### Crystals that contain sulfur: locating a crystal with a chosen bulk modulus

This search covers 12 crystals that contain sulfur. We seek a bulk modulus of 165.6 GPa within 6.0 GPa. Each candidate is calculated in turn with PBEsol in the unnamed code. Known values of volume per atom from earlier calculations:

```
candidate	structure	volume per atom (Å³)
In2Se2S	P1	27.4
Tl2TeS4	I4/m	26.6
HfGeS4	I4_1/a	18.9
Mg4Te3S	Cm	30.3
HfS2	P2_1/c	19.5
Be4SO3	P-43m	8.5
MgPb2S3	P-3m1	22.9
ZnCu2SiSeS3	Cm	18.3
Ni3SO6	R3	9.0
TlAgS	Pnma	23.0
Na2H6SeSO10	P1	11.2
Sn3PbSeS3	Immm	24.8
```

For crystals that contain sulfur, volume per atom and bulk modulus mostly move in opposite directions in earlier results. A larger volume per atom therefore suggests a lower bulk modulus. A first calculation, for TlAgS, gives 33.5 GPa. Below the target, the search moves to a smaller volume per atom and takes Be4SO3 (8.5 Å³). This gives 167.7 GPa. This crystal is the one sought, and the search stops.